**A wanted longitudinal speed of sound among crystals with the antifluorite structure**

Here 8 crystals with the antifluorite structure are searched for a longitudinal speed of sound of 4.06 km/s, within 0.09 km/s. r2SCAN+D3(BJ) runs in GPAW take them one after another.

For each candidate, earlier calculations have already given the volume per atom:

| candidate | volume per atom (Å³) |
|---|---|
| Rb2Te | 50.85 |
| Mg2Pb | 25.96 |
| Mg2Sn | 25.23 |
| Li2Se | 17.53 |
| Rb2S | 38.21 |
| Rb2Se | 42.42 |
| Li2Te | 22.50 |
| Li2S | 15.09 |

For crystals with the antifluorite structure, a larger volume per atom has mostly come with a lower longitudinal speed of sound in earlier results, and the choice uses this.

The first candidate is Rb2Se. Its longitudinal speed of sound comes out as 2.77 km/s.

The last result is below the target, so the search moves to a smaller volume per atom. Rb2S, with 38.21 Å³, gives 3.13 km/s.

The last two points suggest, on a straight line, a volume per atom of about 27.33 Å³. With 25.96 Å³, Mg2Pb is the closest remaining choice, giving 4.04 km/s.

Done in three runs: this crystal is the one that was looked for.